**Selection by transverse speed of sound within a set of crystals of space group R-3m**

The goal is to find, among 14 crystals of space group R-3m, a crystal with a transverse speed of sound of 2.40 km/s. A deviation of 0.09 km/s is accepted. The transverse speed of sound of each candidate is computed separately with MACE-MPA-0 in MACE.

Earlier calculations give the volume per atom for every candidate. The following table lists them.

| candidate | volume per atom (Å³) |
|---|---|
| NaLi3Nb4N8 | 11.2 |
| MgPbS2 | 22.4 |
| Sc3Zn2InO8 | 12.5 |
| Hf2Nb3C5 | 11.8 |
| Mg4SnO5 | 10.9 |
| Sc3InFe2S8 | 21.0 |
| Cd2PI | 26.2 |
| MgZr4O8 | 14.1 |
| CaMgS2 | 20.5 |
| Na3LiNb4N8 | 12.0 |
| KSbO2 | 17.3 |
| Zr2Ta3C5 | 11.9 |
| Al2FeCo4W | 12.1 |
| Ni3Ag2 | 13.8 |

Within crystals of space group R-3m, the volumes per atom and transverse speeds of sound from earlier results mostly move in opposite directions. A larger volume per atom thus points to a lower transverse speed of sound. This guides which candidate is tried next.

1. We start with NaLi3Nb4N8. The calculation gives 4.14 km/s.
2. The target is lower than this result. A candidate with a larger volume per atom is therefore chosen. Sc3InFe2S8, at 21.0 Å³, gives 2.55 km/s.
3. A straight line through the last two results puts the target at a volume per atom of about 21.9 Å³. Of the crystals left, MgPbS2 comes nearest with 22.4 Å³, and it gives 2.41 km/s.

The tolerance is met by this crystal. The search took three runs in total.